We search 10 crystals that contain oxygen for one whose density equals 5.628 g/cm³ within 0.300 g/cm³. Each candidate in turn gets a calculation with PBE in VASP 6.6.1.

We start from the mean atomic mass of each candidate, which the table gives:

\begin{tabular}{lr}
\hline
candidate & mean atomic mass (u) \\
\hline
Ga2Ge2O3 (Cmm2) & 48 \\
Mg2BeSeO2 (P-4m2) & 28 \\
SbO6 (I4/mmm) & 31 \\
Rb4O (I4/m) & 72 \\
RhO (P4/mmm) & 59 \\
CO2 (cubic Laves) & 15 \\
Hf3SiO8 (Cmmm) & 58 \\
Tb4WO (P6/mmm) & 139 \\
Be4Cd4Te5O3 (P1) & 73 \\
Na4AlO (F-43m) & 22 \\
\hline
\end{tabular}

The choice follows a trend from earlier results for crystals that contain oxygen: those with a higher mean atomic mass mostly have a higher density.

The search starts with Hf3SiO8, whose density comes out as 8.372 g/cm³. This is too high, so the next candidate has a lower mean atomic mass: Mg2BeSeO2, with 28 u. It gives 3.469 g/cm³. From a straight line through the last two results, the target corresponds to a mean atomic mass of about 41 u. Of the crystals left, Ga2Ge2O3 (48 u) fits best and returns 5.421 g/cm³. This value meets the target of 5.628 g/cm³, so the search has found its crystal.